This section shows how the biaxial strain in the (0001) plane needed for a density of 3.901 g/cm³ in AlGaInP3 (P3m1) can be found by calculation. We accept a deviation of 0.010 g/cm³ and use PBEsol in VASP. The available settings are limited to -2, -1, 0, +1 and +2 %, and the answer must be sought among these.

To begin with, we try 0 %, and the result is 3.844 g/cm³.

Our result is too low, and we use what is known to decide the next step. As stretching a crystal usually lowers its density, the appropriate setting is -2 %. With it we obtain 3.959 g/cm³.

Assuming a straight line through the two most recent points, we expect the target at about -1.0 %. The run at -1 %, the nearest available setting, gives 3.901 g/cm³.

The result meets the target of 3.901 g/cm³ within the tolerance, and no further runs are needed.